## The lattice parameter a of Pd (fcc) as a function of share of Pd replaced by Au

At which share of Pd replaced by Au does the lattice parameter a of Pd (fcc) reach 4.0071 Å, within 0.0100 Å? We answered this with calculations using r2SCAN in the unnamed code. Calculations are available only at 0, 25, 50, 75 and 100 %, so the answer is limited to these settings.

Starting at 100 %, we obtain 4.1258 Å. With the first run at an extreme setting giving too high a value, there was only one way to go, and 75 % was run next, giving 4.0676 Å. A straight line through the last two runs reaches the target at about 49 %. The nearest available setting is 50 %, which gives 4.0139 Å. The result falls within the tolerance, so no further runs are needed. In total the search took three runs.